### Search for a specific ionisation energy among sheets that contain selenium

The question is which of 10 sheets that contain selenium has an ionisation energy of 5.74 eV, within 0.04 eV. The ionisation energy was calculated for one candidate at a time, with HSE06@PBE in GPAW 26.7.0. The crystal structures had been relaxed with PBE+D3(BJ) before these calculations.

Listed here is the band gap of each candidate, as obtained in earlier calculations.

| candidate | form | band gap (eV) |
|---|---|---|
| Hf2Se3S | 2 layers | 1.3 |
| HgSnSe2 | 4 layers | 1.0 |
| Bi2Te2Se | 3 layers | 0.6 |
| HfPt2Se6 | 2 layers | 1.1 |
| GaInSeS | turned 180°, Se over a hollow | 1.9 |
| WSe2 | single layer | 2.2 |
| Ga3InSe2S2 | 2 layers | 2.3 |
| Bi2TeSe2 | 2 layers | 1.2 |
| ZrSnSe3S | single layer | 1.6 |
| Hf4Se5S3 | single layer | 1.5 |

The choice of the next candidate is guided by earlier results for sheets that contain selenium, in which a larger band gap mostly coincided with a higher ionisation energy.

Starting with GaInSeS, the result is 6.27 eV. That is too high, so the next candidate should have a smaller band gap: Bi2TeSe2, at 1.2 eV. It gave 5.74 eV. This is the crystal in question, and the search ends after two runs.